For NbRu (P4/mmm), we seek the pressure that brings the lattice parameter a to 2.9878 Å, allowing a deviation of 0.0020 Å. The values come from Quantum ESPRESSO 7.5 calculations with PBEsol. Calculations are available at 0, 3, 6 and 12 GPa and at no other settings.

The first run, at 0 GPa, gives 3.0292 Å. It is known that pressure usually shortens the lattice parameters. Given a value that is too high, the search turns to 3 GPa, where the result is 3.0184 Å. A linear estimate from the last two results puts the target near 11.5 GPa. The closest setting that can be used is 12 GPa, where the result is 2.9875 Å. With this result inside the tolerance, the search stops here, having taken three runs.